## Finding the biaxial strain in the (010) plane at which Zr2HfNiSi4 (Pm) reaches a target volume per atom

Goal: find the biaxial strain in the (010) plane that gives Zr2HfNiSi4 (Pm) a volume per atom of 16.018 Å³, to within 0.020 Å³. Method: PBEsol in SIESTA. Only -2.25, -1.5, -0.75 and 0 % can be used as settings.

Starting at 0 % gives 16.151 Å³. The value so far is too high. Since stretching a crystal usually gives it more volume, the next setting is -0.75 %. It gives 16.021 Å³. That is close enough to 16.018 Å³. We stop here.